# Selecting among films with (11-20) faces that contain selenium by band gap

This section looks for one among 12 films with (11-20) faces that contain selenium with a band gap of 3.6 eV, within 0.1 eV. Candidates are calculated one at a time with r2SCAN in VASP 6.6.1.

The following table collects known values. It lists the mean nearest-neighbour distance of each candidate, as found in earlier calculations.

\begin{tabular}{lrrr}
\hline
candidate & crystal structure & film & mean nearest-neighbour distance (Å) \\
\hline
MgPbSe2(11-20) & R-3m & 6.1 Å & 2.72 \\
MgZnSeS(11-20) & R3m & 4.0 Å & 2.31 \\
MgBeSe2(11-20) & P3m1 & 9.7 Å & 2.29 \\
PdSe(11-20) & NiAs type & 5.7 Å & 2.53 \\
Zn2CdSeS2(11-20) & P3m1 & 5.9 Å & 2.35 \\
Ge2SnTe2Se(11-20) & P3m1 & 4.2 Å & 2.70 \\
MgCdSe2(11-20) & R-3m & 3.9 Å & 2.53 \\
Pb2SeS(11-20) & R-3m & 4.3 Å & 2.74 \\
MgCdSeS(11-20) & P3m1 & 6.2 Å & 2.47 \\
Sn3TeSeS(11-20) & P3m1 & 4.2 Å & 2.73 \\
HfSe(11-20) & WC type & 8.7 Å & 2.67 \\
CdPbSeS(11-20) & R3m & 4.0 Å & 2.59 \\
\hline
\end{tabular}

Earlier results for films with (11-20) faces that contain selenium show that those with a larger mean nearest-neighbour distance mostly have a smaller band gap. This guides the choice.

1. The search begins with CdPbSeS(11-20), which gives 2.1 eV.
2. The value is too low. So the search moves to a smaller mean nearest-neighbour distance. The next candidate is Zn2CdSeS2(11-20) (2.35 Å), which gives 2.4 eV.
3. The result is too low. The next candidate is MgBeSe2(11-20), with a smaller mean nearest-neighbour distance of 2.29 Å. It gives 3.6 eV.

This crystal fits. Three runs were made in all.